# Finding the share of In replaced by Al that gives GaIn3O6 (R3) a chosen volume per atom

Our target is a volume per atom of 11.0 Å³ for GaIn3O6 (R3), with a tolerance of 0.2 Å³. The setting we vary is the share of In replaced by Al, and each run uses PBEsol in VASP 6.6.1. Runs are limited to 0, 33.3, 66.7 and 100 %, and no other setting can be chosen.

At 0 %, the first calculation gives 11.9 Å³.

The first run used the setting at one end of the available range, and its result was too high. That leaves only the settings on one side, so the workflow moves on to 33.3 %, which gives 10.9 Å³. That is close enough to 11.0 Å³ to fall within the tolerance, and the search stops after two runs.